**Finding a given formation energy among crystals that contain vanadium**

Among 13 crystals that contain vanadium, the aim is one with a formation energy of -1.87 eV/atom, within 0.09 eV/atom. Candidates are calculated one after another with r2SCAN in VASP.

Previous calculations provide the mean nearest-neighbour distance for all candidates, as follows:

| candidate | structure | mean nearest-neighbour distance (Å) |
|---|---|---|
| Ti5V3Si8 | Cmmm | 2.537 |
| Ta2VMoO6 | R3 | 2.032 |
| MgVO2 | C2/m | 2.085 |
| NbVO5 | Cm | 1.767 |
| TiV3W8 | P-4m2 | 2.750 |
| V3Pt | Pm-3n | 2.465 |
| HfVC | P3m1 | 2.127 |
| NbV4Si3 | I4/mcm | 2.453 |
| VMoSi3Ge | Amm2 | 2.576 |
| V4MoSi3 | I4/mcm | 2.442 |
| VCrO4 | Cmcm | 1.754 |
| TiVO4 | Cm | 1.820 |
| HfTi3VN5 | Cm | 2.073 |

Among crystals that contain vanadium, a larger mean nearest-neighbour distance has mostly gone with a higher formation energy in earlier results. That guided the choice here. The first candidate is VCrO4, with a formation energy of -2.50 eV/atom. Too low. I moved to a larger mean nearest-neighbour distance with Ta2VMoO6 (2.032 Å), which gives -2.38 eV/atom. The result is below the target, so I took HfVC, with a larger mean nearest-neighbour distance of 2.127 Å. It gives -0.57 eV/atom. The linear estimate from the last two results is a mean nearest-neighbour distance of about 2.059 Å. The closest remaining candidate is HfTi3VN5, at 2.073 Å, giving -1.82 eV/atom. That meets the target of -1.87 eV/atom, and the search stops after four runs.